### Tuning SnSiO4 (C2) to a set strain normal to the plane through the biaxial strain in the (010) plane

Search for SnSiO4 (C2): at what biaxial strain in the (010) plane is the strain normal to the plane equal to 0.54 %, within 0.10 %? Each run is a PBE calculation in VASP. Runs are available only at -2.4, -1.2, +1.2 and +2.4 %.

At +2.4 %, the first run gives -1.20 %. So far the value is too low. The search moves to +1.2 % because a crystal that is stretched in a plane usually gets thinner across it. Result: -0.61 %. By a straight line through the last two results, the target lies near -1.1 %. So the next run is at -1.2 %. It gives 0.56 %. This meets the target of 0.54 %. No further runs.